Search over the pressure for Zr2HfTiSe8 (R3m), target mean nearest-neighbour distance 2.673 Å, tolerance 0.002 Å. Method MACE-MPA-0, program MACE 0.3.16. Settings that can be run are limited to 0, 2, 4 and 6 GPa.

The first calculation, at 0 GPa, yields 2.687 Å. Value too high at this point. Because pressure usually brings the atoms closer together, the correction points toward 2 GPa. Run at 2 GPa: 2.673 Å. That meets the target 2.673 Å within tolerance. Search stopped after two runs.